Calculations with PBEsol, performed in VASP, are used to determine the biaxial strain in the (001) plane at which Si2Ge3Sn (Imm2) attains an in-plane stress of -1.7 GPa, to within 0.3 GPa. The set of settings at which calculations were possible is limited to -2.4, -1.2, +1.2 and +2.4 %.

The starting point is +2.4 %, for which the calculation returns 2.7 GPa. At this stage the result is too high. It is known that more stretching needs more tensile stress, and the search therefore moves to -1.2 %. This setting gives -1.6 GPa. This value meets the target of -1.7 GPa within the tolerance, so no further runs are required.